**The density of Zr2NbN3 (P-3m1) as a function of biaxial strain in the (0001) plane**

The aim is to find the biaxial strain in the (0001) plane at which the density of Zr2NbN3 (P-3m1) reaches 7.49 g/cm³, within 0.01 g/cm³. This is determined by a series of PET-MAD-S 1.6 calculations in UPET. Within this study, a crystal can be evaluated at -2, -1, 0, +1 and +2 % only.

The first run, at -1 %, gives 7.56 g/cm³. The result up to this point is too high. Given that stretching a crystal usually lowers its density, the setting 0 % is examined next. It gives 7.50 g/cm³. With this result inside the tolerance, the search is complete after two runs.